The aim was to find which of 10 crystals of space group P4/mmm had an elastic constant C33 of 266 GPa, within 20 GPa. The elastic constant C33 was calculated for one candidate at a time with r2SCAN in GPAW. Values of the volume per atom from earlier calculations are given below for all candidates.

| candidate | volume per atom (Å³) |
|---|---|
| NbCu | 14.8 |
| CsZn4AsP2 | 22.0 |
| TiAl | 16.1 |
| HfTaC2 | 11.8 |
| ZrTaC2 | 12.0 |
| HfAl | 18.7 |
| TaCu | 14.9 |
| HfTaSi2 | 18.0 |
| HfTaGe2 | 18.8 |
| TaAl | 16.6 |

Previous results for crystals of space group P4/mmm indicated that the elastic constant C33 mostly fell as the volume per atom rose, those with a larger volume per atom having a lower elastic constant C33. The search followed this.

1. The first candidate was CsZn4AsP2, with an elastic constant C33 of 61 GPa.
2. This was too low, so a crystal with a smaller volume per atom came next: HfAl, whose volume per atom was 18.7 Å³. It gave 172 GPa.
3. A linear estimate from the last two results pointed to a volume per atom of about 15.9 Å³. The nearest remaining candidate was TiAl (16.1 Å³), which gave 185 GPa.
4. Too low, so the search moved to a smaller volume per atom, choosing NbCu at 14.8 Å³. It gave 247 GPa.

This crystal met the target within the tolerance, so the search ended here.